This section determines the strain along [110] under uniaxial stress at which Fe6CoPt (P4/mmm) has a density of 9.96 g/cm³, to within 0.01 g/cm³, using PBE calculations in VASP. I could run the calculations only at the following settings: -3.6, -2.4, -1.2 and 0 %.

A first run at 0 % resulted in 9.93 g/cm³. It is known that stretching a crystal usually lowers its density. Because the current value was too low, this pointed to −2.4 % as the next setting, and the run there gave 9.99 g/cm³. According to a linear estimate, the target lies at about −1.2 %. The run at −1.2 %, as close to this as the settings allow, gave 9.96 g/cm³. Since this value lies within the tolerance, no further runs were needed, and the search took three runs in total.